# Share of Hf replaced by Zr required for a target lattice parameter a in Hf3TiO8 (I-42m)

The question considered is which share of Hf replaced by Zr brings the lattice parameter a of Hf3TiO8 (I-42m) to 4.9773 Å, with a tolerance of 0.0020 Å. It is answered by LDA calculations in VASP. Calculations are available only at the following settings: 0, 33.3, 66.7 and 100 %.

The first run, at 100 %, gives 4.9916 Å. A value that is too high at the outermost setting leaves only one direction open. This was the outcome of the first run, and the search continued with 66.7 %, which gave 4.9762 Å. This is within the tolerance, and the search ends here.